Setting the minimum direct gap of KF (rock salt) by varying the biaxial strain in the (001) plane

Which biaxial strain in the (001) plane gives KF (rock salt) a minimum direct gap of 6.186 eV, within 0.020 eV? We address this with PBEsol calculations in Quantum ESPRESSO 7.5. Calculations are available only at -1.5, 0, +1.5 and +3 %.

At +3 %, the first calculation yields 5.902 eV.

The first run used a setting at one end of the range and gave a value that is too low. Only settings on one side remain. The next run therefore uses 0 %, which gives 6.187 eV.

This agrees with the target within the tolerance, and the search ends.

Interpolating the runs, we estimate that +0.01 % would give exactly 6.186 eV.